## Finding a crystal with a given band gap among crystals that contain indium

We look for a crystal with a band gap of 1.17 eV, allowing 0.06 eV. There are 12 candidates, all crystals that contain indium. The calculations use PBE in Quantum ESPRESSO 7.5, one candidate at a time. Before these calculations, the structures were relaxed with PBEsol. The mean atomic mass of each candidate is already known:

| candidate | mean atomic mass (u) |
|---|---|
| YIn3N4 (Pm-3m) | 61.17 |
| In2PN (Cm) | 68.66 |
| In3Co (P4_2/mnm) | 100.85 |
| ScIn3N4 (R3m) | 55.68 |
| In2SbP (R3m) | 95.59 |
| YScAlInO6 (R3) | 37.17 |
| Sc6Al4GaInN12 (P-1) | 30.43 |
| GaInSb2 (P-4m2) | 107.02 |
| AlGaIn2S6 (P1) | 51.87 |
| ScAl2InN4 (P4mm) | 33.72 |
| Al2In2Sb3As (Pmm2) | 90.48 |
| YAlInN3 (I4mm) | 45.45 |

Earlier results for crystals that contain indium show that a higher mean atomic mass mostly goes with a smaller band gap. We use this to choose.

We begin with GaInSb2 and get 0.00 eV. That is too low. So a crystal with a lower mean atomic mass is next: YIn3N4, with 61.17 u. It gives 0.00 eV. The value is too low. A lower mean atomic mass should help, so we try Sc6Al4GaInN12 (30.43 u). It gives 1.15 eV. The result meets 1.17 eV. This is the crystal we sought, found after three runs.